**Sc2GaIn2N5 (R3m): adjusting biaxial strain in the (0001) plane to obtain a required density**

For Sc2GaIn2N5 (R3m), the question is which biaxial strain in the (0001) plane yields a density of 6.59 g/cm³, within 0.01 g/cm³. The answer is sought through MACE-MPA-0 calculations performed with MACE 0.3.16. The admissible settings are limited to -1, -0.5, 0, +0.5 and +1 %.

The run at 0 % returns 6.49 g/cm³. At this stage the result is too low. It is known that stretching a crystal usually lowers its density. The search therefore moves to -1 %, where the value is 6.59 g/cm³. The target is thereby reached within the tolerance, which ends the search after a total of two runs.